# Search over biaxial strain in the (001) plane for a target band gap in Sr2TiSnO6 (Fm-3m)

At which biaxial strain in the (001) plane does the band gap of Sr2TiSnO6 (Fm-3m) come to 3.641 eV, within 0.010 eV? The question was answered with r2SCAN calculations carried out in VASP 6.6.1. The geometries were taken from an earlier relaxation with PBEsol. Runs are available at -2, -1, 0, +1 and +2 % and at no other settings, which means the setting in question can only be one of these.

At 0 %, the first value obtained is 3.577 eV. The result falls short of the target, and a second point is needed to tell which way to move. At +2 %, the value is 3.374 eV.

From a straight line through the last two runs, the target should be reached at about −0.6 %. The next run is therefore made at −1 %, the nearest setting available, and gives 3.611 eV. Continuing in the same direction, the next run at −2 % gives 3.646 eV. The result is within the tolerance of the target, which concludes the search.